This entry records a search for the biaxial strain in its plane at which V2TeSe3 (single layer) has a mean nearest-neighbour distance of 2.561 Å, to within 0.002 Å. All runs use PBE in GPAW 26.7.0. Only the settings -2.4, -1.2, 0, +1.2 and +2.4 % were available for the calculations.

The first run, at 0 %, gave 2.538 Å. The present result is too low, and because stretching a crystal usually moves its atoms apart, the appropriate side of the range is clear. The next run, at +2.4 %, returned 2.560 Å. This result falls within the accepted tolerance around the target of 2.561 Å. No further setting was tested.